We ask what biaxial strain in the (0001) plane brings the mean nearest-neighbour distance of ZnO (wurtzite) to 1.9465 Å, allowing a deviation of 0.0007 Å. The answer is sought through calculations with rigid-ion Morse in LAMMPS. Only the settings -2.4, -1.6, -0.8 and 0 % are open to calculation, which means that the value in question has to be located within this fixed set.

The search opens with a run at 0 %, which gives 1.9616 Å. It is known that stretching a crystal usually moves its atoms apart. With the current value too high, this fixes the side on which the search must continue, and the run with -1.6 % returned 1.9517 Å. A linear estimate from the last two results places the target at about -2.44 %, so the next run is made at -2.4 %, the closest setting available, and gives 1.9469 Å. The value is within the tolerance, so the search stops at this point.